# MoSeS (P-3m1): the number of layers that gives a chosen band gap

The band gap of MoSeS (P-3m1) is to be brought to 1.688 eV, within 0.050 eV, by choosing the number of layers. The calculations use VASP with optB88-vdW. All structures used here had first been relaxed with PBE+D3(BJ). Calculations can be done at 1, 2, 3 and 5 layers and at no other setting.

A first calculation at 3 layers yields 0.722 eV. This is too low, and one run does not show which way to go, so a second run is made at 2 layers. It gives 0.891 eV.

The last step went the right way but not far enough, so the next run is at 1 layer, further on. It gives 1.674 eV. This agrees with 1.688 eV to within the tolerance, and the search is complete.